We look for a crystal with a formation energy of -1.190 eV/atom, within 0.060 eV/atom, among 11 crystals that contain hafnium, calculating one candidate after another with PET-OMat-S in UPET.

Earlier calculations already give the mean nearest-neighbour distance of each candidate, as the table below shows.

```json
[
  {"candidate": "HfTaSi", "structure": "P3_212", "mean nearest-neighbour distance (Å)": 2.816},
  {"candidate": "ZrHfN2", "structure": "P4/nmm", "mean nearest-neighbour distance (Å)": 2.248},
  {"candidate": "Hf3Ge3N8", "structure": "Pm", "mean nearest-neighbour distance (Å)": 1.916},
  {"candidate": "Hf2NiPtGe2", "structure": "P-4m2", "mean nearest-neighbour distance (Å)": 2.593},
  {"candidate": "Zr2HfTiSi4", "structure": "Pmm2", "mean nearest-neighbour distance (Å)": 2.688},
  {"candidate": "Hf5C2N3", "structure": "I4/mmm", "mean nearest-neighbour distance (Å)": 2.254},
  {"candidate": "HfTaSiGe", "structure": "Pmn2_1", "mean nearest-neighbour distance (Å)": 2.634},
  {"candidate": "Hf2TiMoN4", "structure": "I4/mmm", "mean nearest-neighbour distance (Å)": 2.176},
  {"candidate": "Zr2HfN3", "structure": "Immm", "mean nearest-neighbour distance (Å)": 2.267},
  {"candidate": "MgHf4ZnI2N6", "structure": "I4/mmm", "mean nearest-neighbour distance (Å)": 2.297},
  {"candidate": "Hf3Ru3BiAsP", "structure": "P-6", "mean nearest-neighbour distance (Å)": 2.575}
]
```

Earlier results for crystals that contain hafnium show that those with a larger mean nearest-neighbour distance mostly have a higher formation energy as well, which helps to guide the choice.

1. The search opens with HfTaSiGe, and the result is -0.300 eV/atom.
2. Since the value is above the target, a crystal with a smaller mean nearest-neighbour distance comes next. Hf2TiMoN4, whose mean nearest-neighbour distance is 2.176 Å, yields -1.399 eV/atom.
3. Joining the last two results with a straight line gives a mean nearest-neighbour distance of about 2.263 Å for the target, and among the remaining crystals Zr2HfN3 (2.267 Å) lies nearest. Its result is -1.819 eV/atom.
4. Zr2HfN3 goes the wrong way, which shows that the mean nearest-neighbour distance alone does not decide the outcome. The search continues. Since the value is below the target, a crystal with a larger mean nearest-neighbour distance comes next. Hf3Ru3BiAsP, whose mean nearest-neighbour distance is 2.575 Å, yields -0.592 eV/atom.
5. To bring the value down, the next choice has a smaller mean nearest-neighbour distance: MgHf4ZnI2N6, at 2.297 Å, giving -1.164 eV/atom.

This crystal is the one the search set out to find.